**On the formation energy of crystals that contain zinc and the choice of a crystal with a set value**

The question is which of 12 crystals that contain zinc has a formation energy of −1.855 eV/atom, within 0.070 eV/atom. The formation energy is calculated with PBEsol in the unnamed code, one candidate at a time.

The candidates and their mean nearest-neighbour distance, as known from earlier calculations, are set out below.

```
candidate,structure,mean nearest-neighbour distance (Å)
Zn2HgSe3,I2_12_12_1,2.509
LaZnAl,P-6m2,2.844
TiZnO3,R-3,1.898
LiZn,Fd-3m,2.624
ZnBeGe2N4,I-4,1.837
Mg3ZnTe2Se2,C2,2.550
HfZnCu2Se4,I-42m,2.418
TiZn2SnO6,R3,1.957
Zr3Zn2Ag3,Pmm2,2.826
Zn2In2Se3S,P4/mmm,2.741
Zn2AgAu,P4/mmm,2.711
Zn2TeSe,P3m1,2.489
```

Earlier results for crystals that contain zinc show that those with a larger mean nearest-neighbour distance mostly have a higher formation energy, and this trend guided the choice. The first candidate is TiZnO3, whose formation energy comes out as −2.463 eV/atom. This is too low, so a crystal with a larger mean nearest-neighbour distance is taken next: TiZn2SnO6, with a mean nearest-neighbour distance of 1.957 Å. It gives −1.995 eV/atom. Too low a value calls for a larger mean nearest-neighbour distance, so HfZnCu2Se4, with 2.418 Å, follows and gives −0.570 eV/atom. The search ended without a match. Taken together, the results and the rule that guided the search place the sought crystal at a mean nearest-neighbour distance between 1.957 Å and 2.418 Å, yet none of the remaining candidates falls within that interval. The closest value obtained was that of TiZn2SnO6, at −1.995 eV/atom.